There are 13 crystals that contain scandium to choose from, and the aim is a band gap of 2.341 eV, within 0.100 eV. Each candidate's band gap is computed separately at the PBE level in the unnamed plane-wave code. The formation energy of every candidate is already known from previous calculations. The values are as follows.

```
candidate           formation energy (eV/atom)
ScGa2N3 (P6_3mc)                         -0.79
ScInN2 (P4/mmm)                          -0.71
Sc3InN4 (P4/mmm)                         -1.31
ScAl3Ga2N6 (Cm)                          -1.06
Sc3BiSe2O4 (Amm2)                        -2.35
ScZr3Al12 (P4mm)                         -0.48
ScTi2V (Pmm2)                             0.16
ScAlGa2N4 (P-42m)                        -0.89
La2ScFeO6 (R-3)                          -2.90
Sc2TaNbO8 (P2)                           -3.13
ScGa3O6 (Cm)                             -2.17
La2ScAlO6 (R3)                           -3.15
La2ScAlO6 (P4/mmm)                       -3.28
```

Among crystals that contain scandium, a higher formation energy has generally gone together with a smaller band gap in earlier results. The search makes use of this.

For ScGa2N3, the first crystal calculated, the band gap is 2.080 eV. As the result falls short of the target, the next candidate should have a lower formation energy. ScAlGa2N4, with -0.89 eV/atom, yields 2.404 eV. This is the crystal that was looked for, and no further candidates need be examined.